What share of Ge replaced by C puts the lattice parameter a of Si3Ge4Sn (Cm) at 10.1141 Å? Within 0.2000 Å is good enough. We try settings one by one with PET-MAD-S 1.6 in UPET 0.3.1. We can't pick any setting we like. We can run at 0, 25, 50, 75 and 100 %, and only there.

Start with 75 %. It comes out at 11.2361 Å. We're above the target. Which way to move? One run can't say. So we try 100 %, and get 10.1949 Å. That is close enough to 10.1141 Å. The search is done after two runs.